Which biaxial strain in the (110) plane gives LiCl (rock salt) a maximum zone-centre phonon frequency without LO shift of 259 cm⁻¹? A deviation of up to 1 cm⁻¹ is accepted. The maximum zone-centre phonon frequency without LO shift is calculated with LDA in SIESTA 5.4.2. The available settings are -2, -1, 0, +1 and +2 %. No others can be computed.

The first run, at 0 %, gives 265 cm⁻¹.

The value is too high. One run cannot tell the direction. We try +2 % next and get 259 cm⁻¹. This meets the target, 259 cm⁻¹, within the tolerance. The search took two runs.